**Finding the strain along [0001] under uniaxial stress that gives Al2O3 (R-3c) the wanted band gap**

The aim was to find the strain along [0001] under uniaxial stress at which Al2O3 (R-3c) has a band gap of 5.613 eV, to within 0.010 eV, using WC calculations in FLEUR. Before the calculations, the structures were relaxed with a different method, PBE. The available runs are restricted to 0, +0.8, +1.6 and +2.4 %, and intermediate settings were not computed.

We started at 0 %, which gives 5.667 eV. With the first run at an extreme setting giving too high a value, there was only one way to go, and +0.8 % was run next, giving 5.610 eV.

That is close enough to the target, 5.613 eV, and the search stops here after two runs. To reach exactly 5.613 eV, the interpolated setting would be about +0.758 %.